Biaxial strain in the (11-20) plane as a control on the mean nearest-neighbour distance of Al3P2N (P3m1)

This section traces a search for the biaxial strain in the (11-20) plane at which the mean nearest-neighbour distance of Al3P2N (P3m1) equals 2.1157 Å, within 0.0020 Å, based on r2SCAN calculations performed in VASP 6.6.1. No settings other than -1.6, -0.8, 0, +0.8 and +1.6 % were considered in the runs.

A first calculation at 0 % gives a value of 2.1288 Å.

The current value is too high, and the physics offers a clear guide here: stretching a crystal usually moves its atoms apart. Following this, the search turns to −0.8 %, where the value is 2.1155 Å. That result is close enough to the target, so no further runs are needed. In total the search took two runs.